Calculations with rigid-ion Morse in LAMMPS are used to find the biaxial strain in the (110) plane that gives BaSrZr2O6 (P4/mmm) a density of 5.904 g/cm³, with a tolerance of 0.009 g/cm³. Runs are available at -2.4, -1.6, -0.8 and 0 % and at no intermediate or further settings.

The first run, at 0 %, gives 5.734 g/cm³. The result so far is too low. Since stretching a crystal usually lowers its density, the next run used −1.6 %, which gave 5.851 g/cm³. Drawing a straight line through the last two points puts the target near −2.32 %. The run at −2.4 %, the nearest available setting, gives 5.910 g/cm³. This is sufficiently close to the target of 5.904 g/cm³, so the search ends after three runs.